The task is to find, among 12 crystals that contain copper, one with an elastic constant C13 of 111 GPa within 6 GPa. Candidates are calculated one after another using PBEsol in the unnamed plane-wave code.

For each candidate the formation energy is known from earlier work, and the values are shown below.

| candidate | formation energy (eV/atom) |
|---|---|
| CuRuMo2 (P4mm) | 0.22 |
| CuAg5Sn6 (P-3m1) | -0.02 |
| CuIr (WC type) | 0.15 |
| MgZn2Cu (P4/mmm) | -0.07 |
| CuIr2 (I4/mcm) | 0.43 |
| AlCu6Rh (P-6m2) | -0.09 |
| VCu3 (P4/mmm) | 0.06 |
| GaCu2BSe4 (I-4) | -0.28 |
| MgZnCuO3 (P3m1) | -1.48 |
| NiCuSn (I4mm) | -0.05 |
| Ga2CuAgSe4 (I-4) | -0.43 |
| Al4CuRu (I422) | -0.32 |

Earlier results for crystals that contain copper show that those with a higher formation energy mostly have a higher elastic constant C13, and we use this to guide the choice.

For Ga2CuAgSe4, the first candidate, the calculated elastic constant C13 is 55 GPa. The result is below the target, so we move to a crystal with a higher formation energy. We choose VCu3 (0.06 eV/atom), which gives 142 GPa. The last two results, joined by a straight line, point to a formation energy near -0.11 eV/atom. We therefore try AlCu6Rh (-0.09 eV/atom), the nearest remaining candidate, and obtain 107 GPa. As this falls within the tolerance, the search ends with this crystal, after three runs in total.